In this example, runs with r2SCAN in the unnamed plane-wave code are made at different settings of biaxial strain in the (001) plane until the strain normal to the plane of HfTi2O5 (Cm) lies within 0.200 % of 0.923 %. The setting can take only the values -2.4, -1.2, +1.2 and +2.4 %, and each run uses one of these.

We begin at +2.4 %, which yields -1.788 %. So far the value is too low. It is known that a crystal that is stretched in a plane usually gets thinner across it. The search therefore moves to +1.2 %, with the result -0.861 %. A straight line through the last two points puts the target near -1.1 %. We run at -1.2 %, the nearest available setting, and obtain 0.906 %. The result lies within the tolerance of the target value, and the search stops after three runs.